For ZnSe (zinc blende), which share of Se replaced by S brings the mean nearest-neighbour distance to 2.46 Å, within 0.01 Å? Each trial is an r2SCAN calculation in VASP. The available settings are 0, 33.3, 66.7 and 100 %. There are no runs at any other setting.

Starting point: 100 %, which gives 2.33 Å. We started at one end of the settings and landed too low. So the search continues on the only side left, with 33.3 %, giving 2.37 Å. Closer, but not there yet. Further in the same direction, at 0 %, we get 2.45 Å. Inside the tolerance. The search finishes after three runs.

Written out in one place, the runs above in the order they were made:

```
share replaced (%),mean nearest-neighbour distance (Å)
100,2.33
33.3,2.37
0,2.45
```